Which of 10 crystals with the fluorite structure has a shear modulus of 112.5 GPa, within 3.0 GPa? The shear modulus is calculated for one candidate at a time with PBEsol in the unnamed code. The table below lists the formation energy for each candidate, taken from earlier calculations.

```
candidate  formation energy (eV/atom)
NiSi2                          -0.452
AgSn2                           0.000
CoSi2                          -0.582
HfO2                           -3.494
PtSn2                          -0.486
TiO2                           -2.881
IrSn2                          -0.310
ZrO2                           -3.476
NbO2                           -2.412
NiGe2                          -0.232
```

In earlier results for crystals with the fluorite structure, those with a higher formation energy have mostly shown a lower shear modulus. The search makes use of this.

The search begins with HfO2, which gives 116.2 GPa. The result exceeds the target. The next candidate is therefore ZrO2, whose formation energy is higher at -3.476 eV/atom, and it yields 111.0 GPa. As the value meets the target of 112.5 GPa within the tolerance, the search ends with this crystal.